My aim was to find a crystal among 15 crystals of space group P-3m1 with a minimum direct gap of 0.934 eV, allowing a deviation of 0.200 eV. Each candidate was calculated separately with rev-vdW-DF2 in VASP 6.6.1.

Since the mean atomic mass was already available for all candidates, I collected it in this table.

| candidate | mean atomic mass (u) |
|---|---|
| ZrHfS4 | 66.3 |
| Ge2Bi2Te5 | 133.5 |
| HfSn4Se10 | 96.2 |
| Mg2Sb2O5 | 41.3 |
| TiN2O6F2 | 19.1 |
| MgPb2S3 | 89.1 |
| TiAs2O6F2 | 30.2 |
| Mg2H2O3 | 14.1 |
| MgH2O2 | 11.7 |
| TiP2O6F2 | 22.2 |
| TiSb2O6F2 | 38.7 |
| GeSn3Se4S4 | 72.7 |
| TiSn3Se4S4 | 70.7 |
| MgAl2H8 | 7.8 |
| Sc2GeSb2Se7 | 79.9 |

For crystals of space group P-3m1, earlier results suggest that the minimum direct gap is mostly smaller when the mean atomic mass is higher. I used this rule to pick candidates.

1. The first candidate I calculated was MgH2O2, and its minimum direct gap came out as 4.405 eV.
2. Since the result was above the target, I moved to a higher mean atomic mass and tried HfSn4Se10 (96.2 u), which gave 0.752 eV.

So this is the crystal I was searching for, and I stopped at this point.